# Searching crystals of space group Cmcm that contain oxygen for a set band gap

Among 10 crystals of space group Cmcm that contain oxygen, the aim was a band gap of 3.899 eV to within 0.200 eV. Each candidate was calculated in turn with PBE in the unnamed plane-wave code. Earlier calculations had given the volume per atom for every candidate, as listed below.

```
candidate	volume per atom (Å³)
NbPO4	11.37
MgGe2O5	11.04
SrSnO3	13.70
SrZrO3	14.17
CoSO4	11.64
ScBiSeO2	17.42
SrHfO3	13.99
Na2SO4	13.07
TaPO4	11.31
VPO4	11.11
```

The choice was guided by earlier results for crystals of space group Cmcm that contain oxygen: a larger volume per atom mostly went with a larger band gap. We started with MgGe2O5, which gave 2.150 eV. To bring the value up, we picked SrSnO3, with a larger volume per atom of 13.70 Å³, and obtained 2.181 eV. This was too low, so the next candidate had a larger volume per atom: SrHfO3, at 13.99 Å³. It gave 3.994 eV. It met the target of 3.899 eV, so no further crystals were examined.